## Setting the density of CsLiCrO4 (F-43m) through the choice of biaxial strain in the (111) plane

The aim is the biaxial strain in the (111) plane that brings the density of CsLiCrO4 (F-43m) to 3.11 g/cm³, within 0.01 g/cm³. Calculations with PBE in the unnamed plane-wave code answer this. Calculations are available only at -3, -1.5, 0, +1.5 and +3 %.

The calculation at 0 % comes first and gives 3.05 g/cm³. The current value is too low, and stretching a crystal usually lowers its density. Accordingly, −1.5 % is tried next and yields 3.11 g/cm³. This meets the target within tolerance, which ends the search.